The question here is which of 9 crystals that contain ruthenium has a heat capacity at 300 K of 22.5 J/(K·mol of atoms), within 0.1 J/(K·mol of atoms). The heat capacity at 300 K is calculated for one candidate at a time with PET-OMAD-S in UPET. The following table gives the known mean atomic mass of every candidate.

| candidate | mean atomic mass (u) |
|---|---|
| IrRu (P-3m1) | 146.64 |
| TiNiRuSi2 (I-4m2) | 52.76 |
| RuWGe2 (Heusler) | 107.54 |
| Ti2RuMo (P4/mmm) | 73.19 |
| Al2NiRu (Heusler) | 53.43 |
| Al3Ru4Si (Im-3m) | 64.16 |
| PtRu3 (Cu3Au type) | 124.57 |
| RuSe2 (Pnnm) | 86.34 |
| RuSiO4 (I4_1md) | 32.19 |

Within crystals that contain ruthenium, earlier results show that the heat capacity at 300 K is mostly higher where the mean atomic mass is higher. This tendency guides the selection.

The first candidate is Al2NiRu, with a heat capacity at 300 K of 22.3 J/(K·mol of atoms).

Next comes Al3Ru4Si, chosen for its higher mean atomic mass of 64.16 u because the last result was too low, and it yields 22.5 J/(K·mol of atoms).

The tolerance is satisfied, which identifies this crystal as the one the search was looking for.